### Setting the strain normal to the plane of HfTiPb2O6 (P4mm) by biaxial strain in the (100) plane

The goal is the biaxial strain in the (100) plane at which HfTiPb2O6 (P4mm) has a strain normal to the plane of 1.01 %, to within 0.10 %. Each run uses MACE-MPA-0 in MACE 0.3.16. Runs are possible only at -1.5, -0.75, +0.75 and +1.5 %.

At +0.75 %, the result is -0.48 %. Current value: too low. Because a crystal that is stretched in a plane usually gets thinner across it, we move to -0.75 %. Result: 0.50 %.

A linear estimate from the last two points gives about -1.53 %. We run the closest available setting, -1.5 %, and get 1.01 %. That is within the tolerance, so no further run is needed. Total: three runs.